This page tracks a search through 11 crystals that contain indium for a volume per atom of 12.000 Å³ within 0.500 Å³, with each candidate calculated separately in UPET at the PET-OMAD-S level. Below, each candidate is shown with its mean atomic mass, known beforehand.

| candidate | structure | mean atomic mass (u) |
|---|---|---|
| AlGa3In2N6 | Cm | 46 |
| ScInCu2 | Heusler | 72 |
| Ga2InP3 | Imm2 | 58 |
| Li4GaIn3Se8 | R3m | 67 |
| Sc2Al3InN6 | Amm2 | 31 |
| Li6AlIn5 | P3m1 | 54 |
| AlGa2InAs2N2 | Cm | 57 |
| AlIn2Cu3O6 | C2/m | 45 |
| In2Si2O7 | C2/m | 36 |
| InCdPS | R3m | 73 |
| Al3GaInAs5 | Imm2 | 64 |

Since earlier results for crystals that contain indium show that those with a higher mean atomic mass mostly have a larger volume per atom, we let the mean atomic mass guide which candidate comes next.

The first candidate is Al3GaInAs5, and its volume per atom comes out as 23.868 Å³. Because the result is too high, we choose In2Si2O7 next, whose mean atomic mass of 36 u is lower. Its value is 12.051 Å³. This crystal meets the tolerance, and the search closes after two runs.